Our task is to find the biaxial strain in the (111) plane at which MgAu (CsCl type) has a strain normal to the plane of -1.0 %, within 0.2 %. We shall do this by running PET-OMat-S calculations in UPET. We are limited to a fixed set of settings here, namely -3, -1.5, +1.5 and +3 %, so no other values can be chosen.

Starting at -1.5 %, we obtain 1.1 %.

So far the value is too high. Since a crystal that is stretched in a plane usually gets thinner across it, the next setting to try is +1.5 %, which gives -0.9 %.

That falls within the tolerance, and the search is complete.